# Searching crystals that contain antimony for a given volume per atom

There are 11 candidates, all crystals that contain antimony. The goal is a volume per atom of 16.949 Å³, with a tolerance of 0.300 Å³. Calculations use r2SCAN in the unnamed plane-wave code, one crystal at a time.

For every candidate, the mean atomic mass is already known:

```
candidate	structure	mean atomic mass (u)
In3TlBi3Sb	Amm2	162.19
Al4Ga2SbAs3P2	P1	54.65
AlB2SbP2	P3m1	38.72
YSb2BrO4	P4/mmm	59.54
ZnSb	Pbca	93.57
Li2MgSb	P4/mmm	39.99
InCo4Sn2Sb	I4/mmm	88.72
Al2Ga2SbAs2P	P2	62.00
GaBSbAs	P3m1	69.30
Li4CuAuSb2	R3m	66.47
Sr2AgSbO6	I4/m	50.09
```

Earlier results for crystals that contain antimony show a trend. Those with a higher mean atomic mass mostly have a larger volume per atom. This guides the choice.

The search starts with Li2MgSb. The result is 19.511 Å³.

Too high. AlB2SbP2, with a lower mean atomic mass of 38.72 u, comes next. It yields 16.815 Å³.

The result matches 16.949 Å³. This crystal is the answer.